Calculations with PBEsol, run in VASP, were set up to find the biaxial strain in the (100) plane at which the strain normal to the plane of Sc6GaN7 (Immm) reached 0.22 %, give or take 0.05 %. Only a fixed set of settings was available for the simulations: -1, -0.5, +0.5 and +1 %.

The first run, at −1 %, gave 0.49 %.

The value so far was too high. Since a crystal that is stretched in a plane usually gets thinner across it, the next run used −0.5 %, which gave 0.24 %. With that, the target of 0.22 % was met, and the search stopped.